## Screening films that contain vanadium for a chosen density of states near the Fermi level

Out of 8 films that contain vanadium, we wanted the one whose density of states near the Fermi level is 0.789 states/eV per atom, give or take 0.020 states/eV per atom. Each candidate was calculated in turn with PBE, using VASP. Earlier calculations give the mean nearest-neighbour distance for every candidate, listed here:

```
candidate	crystal structure	film	mean nearest-neighbour distance (Å)
VFeCoSi(110)	F-43m	6.0 Å	2.3729
Ta2VC3(10-10)	P-3m1	8.1 Å	2.0371
VAs(001)	Pnma	12.5 Å	2.4486
VWO4(010)	Cmmm	3.4 Å	1.9422
VMo4(010)	Fmmm	4.4 Å	2.5248
TiVC2(10-10)	R-3m	5.2 Å	1.9349
TaVC2(110)	P4/mmm	6.5 Å	2.0982
VPt2(001)	Immm	4.2 Å	2.7347
```

Earlier results for films that contain vanadium show that those with a larger mean nearest-neighbour distance mostly have a higher density of states near the Fermi level. That gives a sensible way to choose which candidate to try.

Starting with Ta2VC3(10-10), the calculated density of states near the Fermi level is 0.429 states/eV per atom. Too low, so the next choice is a crystal whose mean nearest-neighbour distance is larger. That is VFeCoSi(110), at 2.3729 Å, and it comes out at 0.820 states/eV per atom. The result is above the target. I therefore moved to a crystal with a smaller mean nearest-neighbour distance, namely TaVC2(110) (2.0982 Å), which gives 0.680 states/eV per atom. So the search ends here with no hit. It is worth seeing how that conclusion is reached. The results and the guiding rule together say the wanted crystal should have a mean nearest-neighbour distance between 2.0982 Å and 2.3729 Å, and when I checked the candidates we had not run yet, none of them fell between those values. The closest result was VFeCoSi(110)'s, at 0.820 states/eV per atom.